### Solution: choosing the biaxial strain in the (0001) plane that gives TiSiC2 (R3m) its wanted phonon-limited hole mobility at 300 K in the strained plane

Problem: at which biaxial strain in the (0001) plane does the phonon-limited hole mobility at 300 K in the strained plane of TiSiC2 (R3m) reach 34 cm²/(V s), within 1 cm²/(V s)? Calculations with PBEsol in Quantum ESPRESSO 7.5 answer this. For the mobility, the bands were fitted to HSE06 in VASP, and the electron–phonon couplings come from a GGA in Quantum ESPRESSO. Runs can be done only at -0.75, 0, +0.75 and +1.5 %.

A first calculation at 0 % yields 30 cm²/(V s).

The result lies below the target. To find the direction, a second run is made at −0.75 %: 26 cm²/(V s).

Next comes +0.75 %, the available setting nearest to +0.75 %, where a straight line through the last two runs reaches the target. It gives 33 cm²/(V s).

This is within the tolerance, so the search ends here.

The table below collects every run from the steps above, in the order they were carried out.

```
strain (%)  phonon-limited hole mobility at 300 K in the strained plane (cm²/(V s))
0                                                                                30
−0.75                                                                            26
0.75                                                                             33
```